Which of the 12 crystals that contain copper has a volume per atom of 22.93 Å³, to within 0.40 Å³? The volume per atom is calculated for one candidate at a time with PBE+D3(BJ) in Quantum ESPRESSO 7.5.

Each candidate's mean atomic mass has already been determined and is shown in the following table.

| candidate | mean atomic mass (u) |
|---|---|
| CuBiSCl2 (Cmcm) | 75.10 |
| CuI (P4/nmm) | 95.22 |
| AlCuSeO (R3m) | 46.37 |
| CuI (P3m1) | 95.22 |
| CuSe (Cmcm) | 71.26 |
| CdCu2SnO4 (P-3m1) | 52.78 |
| CuCl2 (R-3m) | 44.82 |
| CuSnO2 (P4/nmm) | 53.56 |
| CuSbS2 (Pnma) | 62.36 |
| CuSe (P4/nmm) | 71.26 |
| CuSbSe2 (Pnma) | 85.81 |
| CuSbTe2 (Pnma) | 110.13 |

The choice of candidate is guided by earlier results for crystals that contain copper: in these, the mean atomic mass and volume per atom mostly rise together, so a higher mean atomic mass points to a larger volume per atom. The calculation for AlCuSeO, the first candidate, yields a volume per atom of 14.75 Å³. Too low. The next choice is CuBiSCl2, whose mean atomic mass of 75.10 u is higher, and it yields 21.24 Å³. Drawing a straight line through the two most recent results points to a mean atomic mass near 82.58 u. We therefore try CuSbSe2 (85.81 u) and obtain 22.99 Å³. The value is close enough to 22.93 Å³, so this is the crystal required.